Search over pressure for a prescribed volume per atom of CaMgSO (R3m)

The question addressed here is which pressure gives CaMgSO (R3m) a volume per atom of 14.43 Å³, with a tolerance of 0.05 Å³. The answer is obtained from PBEsol calculations in GPAW. Calculations are available only at the following settings: 0, 2.5, 5 and 7.5 GPa.

The first run, at 0 GPa, gives 15.51 Å³. With the value too high, the relation that pressure lowers the volume per atom determines the side on which to continue. The run at 2.5 GPa returns 15.09 Å³. A linear estimate based on the last two results places the target near 6.4 GPa. The run is made at the closest available setting, 7.5 GPa, and yields 14.41 Å³. This is sufficiently close to 14.43 Å³, and the search concludes at this point.

The table below lists each of the runs described above in the sequence in which they were carried out.

| pressure (GPa) | volume per atom (Å³) |
|---|---|
| 0 | 15.51 |
| 2.5 | 15.09 |
| 7.5 | 14.41 |